### Screening films that contain copper for a chosen ionisation energy

Which of 8 films that contain copper has an ionisation energy of 5.304 eV, within 0.040 eV? The ionisation energy is computed one candidate at a time with r2SCAN+SOC in the unnamed code. The structures were relaxed with r2SCAN beforehand.

The band gap of every candidate is already known from previous calculations:

```
candidate        crystal structure    film  band gap (eV)
CuPbAsO4(010)                  P-1  11.4 Å          2.098
SrCuAs(11-20)             P6_3/mmc   8.4 Å          0.778
Cu2SnTe3(100)                 Imm2   4.3 Å          0.472
CuGeAsSe(11-20)                R3m   3.9 Å          1.106
Cu2GeS3(100)                  Imm2   9.4 Å          0.398
CuAsS(100)                    Pnma  11.3 Å          0.304
CuSiAsS(11-20)                 R3m   3.8 Å          1.453
Cu2SiTe3(100)                 Imm2   4.2 Å          0.876
```

For films that contain copper, previous calculations show band gap and ionisation energy mostly rising together: a larger band gap, a higher ionisation energy. The choice follows from that.

First candidate Cu2SnTe3(100), result 4.658 eV. Too low. A larger band gap should help, so the next candidate is CuGeAsSe(11-20), with a band gap of 1.106 eV. It gives 5.320 eV. So this one matches 5.304 eV, and the search ends here.